We searched 10 crystals of four elements for a formation energy of -2.47 eV/atom (within 0.09 eV/atom). The formation energy of each candidate was computed in turn with SCAN in VASP.

Earlier calculations give the volume per atom for every candidate, as summarised in the following table.

| candidate | structure | volume per atom (Å³) |
|---|---|---|
| AlGa2In2P5 | R3m | 22.347 |
| MgAgAuSn | F-43m | 18.725 |
| MgZn2CdO4 | Pm | 13.385 |
| ScTaSn2O6 | Fm-3m | 13.236 |
| Na2Li4HgPb | P4/mmm | 20.297 |
| Al3AsPN | P3m1 | 17.500 |
| NiWPb2O6 | Fm-3m | 12.317 |
| SiSnPbC | Pmn2_1 | 20.423 |
| SrTaNO2 | P4mm | 13.499 |
| ZrPbBi2O6 | Pmm2 | 17.227 |

Among crystals of four elements, a larger volume per atom has mostly gone together with a higher formation energy in earlier results. This trend guides which candidate we try next. First in line is Na2Li4HgPb. Its formation energy is -0.33 eV/atom. The result exceeds the target, which points to a smaller volume per atom. We therefore take ScTaSn2O6 (13.236 Å³) and obtain -2.43 eV/atom. This is close enough to -2.47 eV/atom to satisfy the tolerance, and we take this crystal as the result.